Finding the pressure that sets the Young's modulus of VB2 (P6/mmm)

At which pressure does the Young's modulus of VB2 (P6/mmm) reach 625.5 GPa, within 4.0 GPa? We answer this with PBEsol calculations in Quantum ESPRESSO. The available settings are 0, 5, 10 and 15 GPa. No other settings can be run.

First run: 0 GPa, giving 598.0 GPa.

The first run used an end setting and gave a value that was too low. Only settings on one side remain. The next is 10 GPa, which gives 656.5 GPa.

A straight line through the last two runs reaches the target near 4.7 GPa. The closest available setting is 5 GPa, which gives 627.7 GPa.

That is close enough to 625.5 GPa. The search stops after three runs.

The runs appear below in the order in which they were done.

| pressure (GPa) | Young's modulus (GPa) |
|---|---|
| 0 | 598.0 |
| 10 | 656.5 |
| 5 | 627.7 |